**Finding the biaxial strain in the (001) plane at which Si2GeSnO8 (Pm) reaches a set mean nearest-neighbour distance**

Using PBEsol in VASP, I search for the biaxial strain in the (001) plane that gives Si2GeSnO8 (Pm) a mean nearest-neighbour distance of 1.8329 Å, with a tolerance of 0.0004 Å. Only the following settings can be used for a run: -2, -1, 0, +1 and +2 %.

I start at +1 %, which gives 1.8371 Å. At this point the result was too high. It is known that stretching a crystal usually moves its atoms apart, so the next run used -1 % and gave 1.8328 Å. This result is close enough to the target of 1.8329 Å, and I end the search after two runs. Between the runs, the value would pass exactly 1.8329 Å near -0.95 %.